The question here is which biaxial strain in the (001) plane gives NaLaZr2O6 (I-42m) a density of 5.614 g/cm³, within 0.020 g/cm³. I calculated it with PET-MAD-S 1.6+D3(BJ) in UPET. I have -2, -1, 0, +1 and +2 % to choose from when setting up runs, and nothing in between.

First run: +1 %, result 5.379 g/cm³. The result so far is too low. Since stretching a crystal usually lowers its density, I moved to 0 %, which gives 5.459 g/cm³. A straight line through the last two runs reaches the target at about -1.9 %. The nearest setting available is -2 %, which gives 5.617 g/cm³. This meets the target of 5.614 g/cm³ within the tolerance, and I stopped after three runs.